**Reaching a set maximum zone-centre phonon frequency without LO shift in AgI (zinc blende) by varying the biaxial strain in the (001) plane**

The question is which biaxial strain in the (001) plane gives AgI (zinc blende) a maximum zone-centre phonon frequency without LO shift of 99.14 cm⁻¹, to within 0.50 cm⁻¹. I answered it with PBE calculations in VASP 6.6.1. Runs are only available at -3, -1.5, 0, +1.5 and +3 %.

I started at 0 % and got 89.90 cm⁻¹. That falls short, and the direction isn't clear from one run. At +3 % I get 88.42 cm⁻¹.

Wrong direction, so next is -1.5 % on the other side: 94.32 cm⁻¹. Not far enough yet. Going further, to -3 %, gives 99.22 cm⁻¹. That is close enough, so the search stops after four runs.

Full list of runs, in the order in which they were done:

```
strain (%),"max. phonon at Γ, no LO shift (cm⁻¹)"
0,89.90
3,88.42
-1.5,94.32
-3,99.22
```